# Crystals of space group C2 that contain oxygen screened for a given minimum direct gap

The task was to find which of 12 crystals of space group C2 that contain oxygen had a minimum direct gap of 6.477 eV, within 0.100 eV. The minimum direct gap was calculated with r2SCAN in GPAW for one candidate at a time. Structural relaxation had been carried out earlier with PBE, and the relaxed structures were used as given. The known mean atomic mass of each candidate is given below.

```
candidate	mean atomic mass (u)
Li2HfMoO6	38.4
Au2AsPO8	52.3
Si3SnO8	27.6
SnCO4	32.5
Si3GeO8	23.7
LiScAs2O7	28.5
SiCO4	17.3
GeCO4	24.8
KLiTaNbO6	41.6
LiTaNbAgO6	48.5
SiO2	20.0
Si2GeO6	25.0
```

The choice of the next candidate followed earlier results for crystals of space group C2 that contain oxygen, in which a higher mean atomic mass was mostly accompanied by a smaller minimum direct gap. The calculation for the first candidate, Si3GeO8, gave 5.374 eV. With the result too low, we chose SiCO4, whose mean atomic mass of 17.3 u was lower. Its calculation gave 7.050 eV. The last two results, joined by a straight line, suggested a mean atomic mass of about 19.5 u. The next run was therefore for SiO2, at 20.0 u, and gave 6.455 eV. This crystal met the requirement, and no further candidates were checked.